The task is to bring the electron affinity of GaTe (single layer) to 4.05 eV, within 0.01 eV, by changing the biaxial strain in its plane. Each run is a rev-vdW-DF2 calculation in CP2K. We can only run the calculation at -0.75, 0, +0.75 and +1.5 %. No other settings are available.

At 0 %, the first run gives 3.98 eV.
We are below the target. To find the direction, we also run at -0.75 %. This gives 3.95 eV.
By a straight line through the last two runs, the target lies near +1.75 %. The nearest setting is +1.5 %. It yields 4.05 eV.
It is within the tolerance. So three runs were enough to reach the target.